Among 17 crystals that contain copper, we looked for a crystal with a formation energy of −2.755 eV/atom, within 0.060 eV/atom. Each candidate was calculated separately with PBE+U in VASP.

For all candidates, the mean atomic mass was available in advance, as listed in the following table.

```
candidate              mean atomic mass (u)
VAl3Cu3O8 (R-3m)                       30.0
V2MnCu3O6 (C2/m)                       37.0
FeCuPdF6 (P4_2nm)                      37.8
LiVCuF6 (P321)                         26.2
CaMn4Cu3O12 (Im-3)                     32.1
SrV4Cu3O12 (C2/m)                      33.7
MgFeCuF6 (P321)                        28.6
Ca2Mn2CuO5 (Cmmm)                      33.4
ErMn4Cu3O12 (Im-3)                     38.5
Na4CoCuF8 (I4/mcm)                     26.2
MnCuMo2O8 (P-1)                        36.5
MnCu4F7 (F-43m)                        36.8
Fe2CuF6 (P4_2/mnm)                     32.1
Gd2Cu4Au2As5 (I4/mmm)                 102.9
Co3Cu4SbO8 (R-3m)                      42.5
Mg2V2CuO8 (P2_1/c)                     26.3
Cr9CuAg2O16 (P-4m2)                    35.8
```

For crystals that contain copper, earlier results had shown that the mean atomic mass and the formation energy mostly rose together, with a higher mean atomic mass giving a higher formation energy. We relied on this when choosing.

Gd2Cu4Au2As5 was taken first, and its formation energy came out at −0.365 eV/atom.

The result was above the target, and we moved to a lower mean atomic mass with MgFeCuF6 (28.6 u), which gave −2.694 eV/atom.

A linear estimate based on the last two results gave a mean atomic mass of about 26.7 u. Mg2V2CuO8, with 26.3 u, came nearest of the candidates left and gave −2.396 eV/atom.

Against expectation from the rule of thumb, the value for Mg2V2CuO8 moved away from the target, so other factors besides mean atomic mass played a part. The search was continued. Since the value was too high, the next candidate had a lower mean atomic mass. This was LiVCuF6, with a mean atomic mass of 26.2 u, and it gave −2.745 eV/atom.

That result matched −2.755 eV/atom within the tolerance, so the search stopped after four runs.